A search over the thickness of a film with (110) faces for a chosen minimum direct gap of AlAs (zinc blende)

Using PBE+D3(BJ) in GPAW, we seek the thickness of a film with (110) faces for which the minimum direct gap of AlAs (zinc blende) comes to 2.061 eV, allowing a tolerance of 0.030 eV. Only the settings 4.1, 8.1, 12.2 and 16.2 Å were available for the calculations, and any answer must be drawn from them.

The search opens with a run at 16.2 Å, which gives 1.545 eV.

With the first run at a limit of the range and its value too low, the search could move in one direction only. It turned next to 12.2 Å, and the result was 1.566 eV.

The direction was right, the distance not yet sufficient, so the next run at 8.1 Å gives 1.612 eV.

The previous step moved toward the target without reaching it, so we continue to 4.1 Å, which yields 2.080 eV.

This meets the target of 2.061 eV within the tolerance, and the search stops.